Among 10 crystals of space group P3m1, we searched for one with a shear modulus of 48.0 GPa, within 2.0 GPa, calculating one candidate at a time with CP2K at the LDA level. The following table collects the mean nearest-neighbour distances of the candidates, which are known from earlier calculations.

| candidate | mean nearest-neighbour distance (Å) |
|---|---|
| Si3Ge2Sn | 2.3962 |
| CdZnS2 | 2.3536 |
| Al4Se3S | 2.3983 |
| AsTeI | 2.8602 |
| Si3Sn | 2.3950 |
| Ca2AsCl | 2.7856 |
| HgCdTe2 | 2.7978 |
| Al3CoCu | 2.3861 |
| AlIn2As3 | 2.5219 |
| AlIn2Sb2As | 2.6152 |

For crystals of space group P3m1, earlier results indicate that the shear modulus is mostly lower where the mean nearest-neighbour distance is larger. We use this to guide the choice.

A first calculation for Ca2AsCl gives 10.8 GPa. With the result below the target, we turned to AlIn2As3, whose mean nearest-neighbour distance of 2.5219 Å is smaller, and found 32.0 GPa. Since the result falls short of the target, we moved to a smaller mean nearest-neighbour distance and calculated Si3Sn (2.3950 Å), obtaining 48.4 GPa. The search therefore ends with this crystal, which is the one that was sought.